I looked for the thickness of a film with (110) faces at which InAgSe2 (I-42d) has an electron affinity of 4.0 eV, allowing 0.1 eV either way, and used PBE in GPAW 26.7.0 for every run. Runs can be done at 4.4, 6.6, 8.8 and 10.9 Å and at no other setting.

The search began at 8.8 Å, with a result of 4.6 eV.

The value is too high, and one run alone does not show the direction. A second run at 4.4 Å gave 4.0 eV. Since this lies within the tolerance, no further runs were needed. The search took two runs in total.